The question is this. At what strain along [010] under uniaxial stress does the volume per atom of SrZrO3 (Pnma) reach 13.78 Å³, within 0.01 Å³? We answer it with PET-OMat-S+D3(BJ) calculations in UPET. Only a fixed set of settings is allowed: -1.5, -0.75, 0, +0.75 and +1.5 %.

Run one, at 0 %, returns 13.89 Å³. So far the value is too high. Since stretching a crystal usually gives it more volume, the search moves to -0.75 %. The result is 13.84 Å³.

A straight line through the last two runs reaches the target at about -1.65 %. The nearest setting available is -1.5 %. It gives 13.78 Å³. The target is met, so the search finishes.